## Searching crystals of space group P3m1 for a given bulk modulus

This section looks for one among 12 crystals of space group P3m1 with a bulk modulus of 51.8 GPa, within 1.0 GPa. Candidates are calculated one at a time with WC in SIESTA 5.4.2. The table below lists the mean nearest-neighbour distance of each candidate. These values come from earlier calculations.

| candidate | mean nearest-neighbour distance (Å) |
|---|---|
| GaInSb2 | 2.715 |
| AlGaBi2 | 2.760 |
| Zn3CdSeS3 | 2.382 |
| Al2SbAs | 2.533 |
| Zn2TeSe | 2.491 |
| B2SbAs | 2.140 |
| MgHgTe2 | 2.822 |
| Ga2AsP | 2.398 |
| Hg2SeS | 2.598 |
| Zn2TeS | 2.395 |
| Ga2SbAs | 2.526 |
| In2AsP | 2.584 |

The choice is guided by earlier results. For crystals of space group P3m1, those with a larger mean nearest-neighbour distance mostly show a lower bulk modulus.

Zn3CdSeS3 is the first candidate. Its bulk modulus is 67.8 GPa.

The result is too high. The next candidate is Al2SbAs, with a larger mean nearest-neighbour distance of 2.533 Å. It gives 60.2 GPa.

By a linear estimate, the target needs a mean nearest-neighbour distance of about 2.700 Å. Among the remaining crystals, GaInSb2 is closest (2.715 Å). It gives 45.5 GPa.

A straight line through the last two results puts the target at a mean nearest-neighbour distance of about 2.637 Å. Of the candidates left, Hg2SeS comes nearest, at 2.598 Å. It gives 55.1 GPa.

The search ended without a match. From the results so far and the search rule, the wanted crystal should have a mean nearest-neighbour distance between 2.598 Å and 2.715 Å. None of the untried candidates lies in that range. The closest result was that of Hg2SeS, with 55.1 GPa.